For MgCdHF3 (Cmcm), the change in volume per atom should come to -3.9 %, within 0.4 %. Calculations with PBEsol in VASP determine the pressure needed. Calculations are available only at the following settings: 3, 6, 9 and 12 GPa.

Starting at 9 GPa, the run gives -9.6 %. The value is below the target, but the direction is not yet known, so we try 6 GPa. This gives -6.9 %. From the last two runs, a linear estimate gives about 2.7 GPa. The closest available setting, 3 GPa, yields -3.8 %. This lies within the tolerance of the target, so the search ends after three runs.

The following table summarises each of these runs in the order in which they were made.

\begin{tabular}{lr}
\hline
pressure (GPa) & change in volume (\%) \\
\hline
9 & -9.6 \\
6 & -6.9 \\
3 & -3.8 \\
\hline
\end{tabular}